# Determination of the pressure that yields a prescribed change in volume per atom in PbF2 (fluorite)

For PbF2 (fluorite), the pressure giving a change in volume per atom of −14.4 % within 0.5 % is searched for, using PBEsol as implemented in VASP 6.6.1. The settings considered here are restricted to 5, 10, 15 and 20 GPa.

An initial run is made at 5 GPa and results in −5.5 %. Since the result at the outermost setting already exceeded the target, only settings on one side were left. The calculation was then repeated with 10 GPa, which gave −9.6 %. A straight line through the last two runs reaches the target at about 15.9 GPa. The nearest available setting, 15 GPa, gives −13.0 %. The last step went in the right direction but not far enough, so 20 GPa is tried next. It gives −15.7 %. The search therefore ends without a suitable setting. Although −14.4 % is bracketed by the results for 15 GPa and 20 GPa, neither is close enough. 20 GPa comes nearest, giving −15.7 %. By linear interpolation, the target would be reached at about 17.6 GPa.

For reference, the runs discussed above are collected in the table below in the sequence in which they were carried out.

```
pressure (GPa)	change in volume (%)
5	-5.5
10	-9.6
15	-13.0
20	-15.7
```